The question is which strain along [100] under uniaxial stress gives NiCu2Sn (Pm) a uniaxial stress of 0.568 GPa, to within 0.100 GPa, and it is answered by PBEsol calculations in VASP. Here the available settings are -1, -0.5, +0.5 and +1 %, and results exist for no others.

Starting at -0.5 %, the result is -0.553 GPa. As the value we have is too low, we use the fact that more stretching needs more tensile stress to decide where to go next. This points to +1 %, for which the calculation gives 1.091 GPa. On a straight line through the last two points, the target lies at about +0.52 %. The closest setting we can use is +0.5 %, and there the result is 0.556 GPa. This is within the tolerance, so the search ends here after three runs.

The following table gathers the runs from the steps above, kept in the sequence in which they were made.

```json
[
  {"strain (%)": -0.5, "uniaxial stress (GPa)": -0.553},
  {"strain (%)": 1, "uniaxial stress (GPa)": 1.091},
  {"strain (%)": 0.5, "uniaxial stress (GPa)": 0.556}
]
```